## Determination of the pressure at which GaFe6Sn (P-6m2) attains a prescribed volume per atom

Runs at different values of the pressure were performed with PBE in GPAW 26.7.0 in order to bring the volume per atom of GaFe6Sn (P-6m2) to 12.66 Å³, within 0.03 Å³. Runs are possible at 0, 2.5, 5 and 7.5 GPa only, and no other settings were considered.

The initial run is performed at 0 GPa and gives 13.07 Å³. It is known that pressure lowers the volume per atom. With the value so far too high, 2.5 GPa was therefore calculated next, giving 12.86 Å³.

Assuming a linear dependence between the last two points, the target would be reached at about 4.9 GPa. At 5 GPa, the nearest setting available, 12.67 Å³ is obtained. This is within the tolerance of the target, 12.66 Å³, and the search was ended after three runs.

In the following table, every run described above is reported in the order of execution.

| pressure (GPa) | volume per atom (Å³) |
|---|---|
| 0 | 13.07 |
| 2.5 | 12.86 |
| 5 | 12.67 |